# Finding a crystal with a chosen ionisation energy among films with (11-20) faces

Among 12 films with (11-20) faces, we want one whose ionisation energy comes to 5.97 eV, within 0.10 eV. The calculations use r2SCAN in GPAW 26.7.0, one candidate at a time. Each candidate's band gap is known from earlier calculations, as shown in this table:

| candidate | crystal structure | film | band gap (eV) |
|---|---|---|---|
| NaLuS2(11-20) | R-3m | 3.9 Å | 3.547 |
| CsAsF6(11-20) | R-3 | 3.7 Å | 6.720 |
| PdAs2O6(11-20) | P-31m | 4.9 Å | 2.003 |
| Mg2PCl(11-20) | P-6m2 | 6.7 Å | 2.108 |
| ZnHgSe2(11-20) | R3m | 6.2 Å | 1.540 |
| AlBSb2(11-20) | R3m | 8.0 Å | 0.600 |
| MgHgSe2(11-20) | R3m | 10.7 Å | 1.543 |
| CdSn2As2(11-20) | R-3m | 6.1 Å | 0.225 |
| ZnHgTeSe(11-20) | P3m1 | 6.5 Å | 1.704 |
| MgZn2Se3(11-20) | P3m1 | 8.1 Å | 2.705 |
| SnPbTeSe(11-20) | R3m | 6.6 Å | 0.644 |
| Zn3Te2Se(11-20) | P3m1 | 4.3 Å | 2.894 |

We can use a trend seen in earlier results for films with (11-20) faces. Those with a larger band gap mostly have a higher ionisation energy, which tells us where to look. For Mg2PCl(11-20), the first one we try, the ionisation energy is 5.01 eV. That is too low, so next we try a crystal with a larger band gap: Zn3Te2Se(11-20), whose band gap is 2.894 eV. It gives 5.76 eV. To bring the value up, we go to a crystal with a larger band gap: NaLuS2(11-20), at 3.547 eV. This gives 6.00 eV. This crystal matches the target of 5.97 eV, so we are done after three runs.